Which of 8 crystals that contain carbon has a bulk modulus of 66.9 GPa, within 9.0 GPa? We calculate the bulk modulus with PET-OMat-S in UPET 0.3.1, one candidate after another. Previous calculations already determine the volume per atom for every candidate, which the table summarises.

| candidate | structure | volume per atom (Å³) |
|---|---|---|
| VWCN | P2/m | 9.597 |
| Ti2Fe4GeC | R-3m | 10.979 |
| Ta4WCN4 | P3m1 | 10.947 |
| Si4Ge5Sn2C | P3m1 | 22.275 |
| TaW2MoC4 | Amm2 | 10.752 |
| Hf3Al2W3C4 | P-3m1 | 13.673 |
| Mn6AlNiC2 | P4/mmm | 10.982 |
| NbAlWC | P-3m1 | 14.176 |

Among crystals that contain carbon, a larger volume per atom mostly goes with a lower bulk modulus, according to earlier results. The search uses this to pick the next candidate. For the first candidate, Ti2Fe4GeC, the calculation yields 215.3 GPa. The value exceeds the target, so we move to NbAlWC, whose volume per atom of 14.176 Å³ is larger. It gives 181.5 GPa. To bring the result down, we take a crystal with a larger volume per atom, namely Si4Ge5Sn2C at 22.275 Å³. Its result is 63.8 GPa. The result matches the target within the tolerance, which identifies this crystal as the one sought.